Matching a wanted minimum direct gap among crystals that contain nitrogen

This section looks for one among 13 crystals that contain nitrogen with a minimum direct gap of 2.603 eV, within 0.100 eV. Candidates are calculated one at a time with LAK in VASP. The table below lists the mean atomic mass of each candidate. These values are already known.

```
candidate          mean atomic mass (u)
Si2GeN4 (P2_1/m)                  26.40
ZrHgN2 (R-3m)                     79.96
ScBN2 (P3m1)                      20.95
Sc2InN3 (P-3m1)                   41.13
YScGaN3 (P3m1)                    40.93
GaAl3N4 (P-4m2)                   25.84
YSc2In2N5 (R3m)                   47.85
InAlN2 (P4/mmm)                   42.45
GaAl3N4 (Pm-3m)                   25.84
ZrCdN2 (R-3m)                     57.91
AlIn3B2N6 (Cm)                    39.76
AlGaIn4N6 (P3)                    53.34
Al3Ga2InN6 (P31m)                 34.94
```

Among crystals that contain nitrogen, the mean atomic mass and the minimum direct gap mostly move in opposite directions. So a higher mean atomic mass points to a smaller minimum direct gap. This guides the next choice.

1. First, AlGaIn4N6 is calculated. The result is 1.000 eV.
2. The value is too low. So the search moves to a lower mean atomic mass. The next candidate is Si2GeN4 (26.40 u), which gives 4.569 eV.
3. By a linear estimate, the target needs a mean atomic mass of about 41.24 u. Among the remaining crystals, Sc2InN3 is closest (41.13 u). It gives 2.673 eV.

That matches the target. No further crystal needs to be checked.